The task is to identify which of 12 crystals of space group R3m reaches an elastic constant C13 of 138.32 GPa within 5.00 GPa. Calculations with SevenNet-l3i5 in SevenNet 0.13.0 treat one candidate at a time. The mean nearest-neighbour distance of the candidates, as obtained in earlier calculations, is summarised in the following table.

| candidate | mean nearest-neighbour distance (Å) |
|---|---|
| Y3GaInN5 | 2.359 |
| MgSnBi2 | 2.933 |
| HfTiSiC | 2.315 |
| MgZn4Se5 | 2.492 |
| Ti3TaCo8 | 2.482 |
| Al2Cu2Ag | 2.626 |
| Bi3Sb5 | 2.979 |
| CoPtSeO | 2.101 |
| CdSnSb2 | 2.840 |
| NiIrRu2Si8 | 2.401 |
| In5Sb4As | 2.816 |
| FeNiRu2Si8 | 2.350 |

Among crystals of space group R3m, a larger mean nearest-neighbour distance mostly goes with a smaller value of elastic constant C13, according to earlier results. The search makes use of this.

The calculation for Al2Cu2Ag, taken first, yields 93.12 GPa.

To raise the value, the next candidate is NiIrRu2Si8, with a smaller mean nearest-neighbour distance of 2.401 Å. Its result is 163.06 GPa.

A straight line through the previous two results reaches the target at a mean nearest-neighbour distance of about 2.481 Å. Calculating Ti3TaCo8, the closest remaining candidate at 2.482 Å, gives 136.62 GPa.

This crystal matches the target 138.32 GPa, so the search stops here after three runs.